The pressure at which Co4Si3Ge (R3) has a volume per atom of 10.382 Å³ (tolerance 0.020 Å³) is determined from a series of r2SCAN calculations with VASP. Calculations are available only at 0, 3, 6 and 12 GPa.

The first run, at 0 GPa, gives 10.886 Å³. It is known that pressure lowers the volume per atom. As the value so far is too high, the search continued with 6 GPa. The result was 10.622 Å³. A straight line through the last two results puts the target near 11.5 GPa. At 12 GPa, the nearest setting available, the value is 10.391 Å³. This meets the target within the tolerance. No further runs were made.